## Tuning the mean nearest-neighbour distance of Ba2ScTaO6 (Pmm2) by varying the strain along [100] under uniaxial stress

For Ba2ScTaO6 (Pmm2), the strain along [100] under uniaxial stress was varied to bring the mean nearest-neighbour distance to 2.131 Å, within 0.001 Å. Each run was a PBEsol calculation in VASP. Because runs were possible at -3, -1.5, 0 and +1.5 % only, the search was restricted to this set of settings.

I started at 0 %, which gave 2.155 Å. At this point the value was too high. From physics, stretching a crystal usually moves its atoms apart. Following this, -1.5 % was run next and gave 2.144 Å. From a straight line through the two most recent runs, the target lay at about -3.3 %. The next run was made at -3 %, the nearest available setting, and gave 2.130 Å. This met the target of 2.131 Å within the tolerance, so the search was complete.